We look for a crystal among 11 crystals of space group R3m with an elastic constant C44 of 26 GPa, to within 2 GPa. Each run covers one candidate, with PET-OMat-S in UPET 0.3.1. Earlier calculations have already provided the mean nearest-neighbour distance of every candidate:

| candidate | mean nearest-neighbour distance (Å) |
|---|---|
| Sr3VMnO8 | 1.90 |
| BaZrPCl | 2.79 |
| MgCoO2 | 1.99 |
| LiIn3Pt2 | 2.72 |
| Si3Ge2Sn2C3 | 2.11 |
| CsYBr2Cl2 | 2.92 |
| Cd8Te3Se4S | 2.69 |
| Si2Ge2Sn | 2.47 |
| Ga5Sb4As | 2.63 |
| Ga3B2P5 | 2.15 |
| K4MgAsP | 2.97 |

The choice is guided by earlier results for crystals of space group R3m: there, a larger mean nearest-neighbour distance mostly means a lower elastic constant C44. Starting with LiIn3Pt2, we obtain an elastic constant C44 of 12 GPa. Too low. We move to a smaller mean nearest-neighbour distance and take Si2Ge2Sn (2.47 Å), which gives 36 GPa. Linear estimate from the last two results: mean nearest-neighbour distance about 2.57 Å. Nearest remaining: Ga5Sb4As, with 2.63 Å, giving 26 GPa. This crystal fits the target within tolerance, so the search stops here.